The aim is to find the pressure that brings the effective hole mass of H2C4SN (P2_1/c) to 1.63 mₑ within 0.05 mₑ, using LDA calculations performed in SIESTA 5.4.2. Geometries were taken from a prior relaxation with r2SCAN+D3(BJ). The available runs are restricted to the settings 0, 2, 4 and 6 GPa.

Starting at 0 GPa, the calculation returns 2.59 mₑ. Because the initial run was made at the extreme setting and its value was too high, the search could continue in one direction only. At 4 GPa the value is 1.80 mₑ. The direction of the last step was correct, but the target was not reached. Continuing to 6 GPa gives 1.62 mₑ. The value is within the tolerance of the target, so the search stops here, after three runs in total. An interpolation between the runs gives about 5.89 GPa for exactly 1.63 mₑ.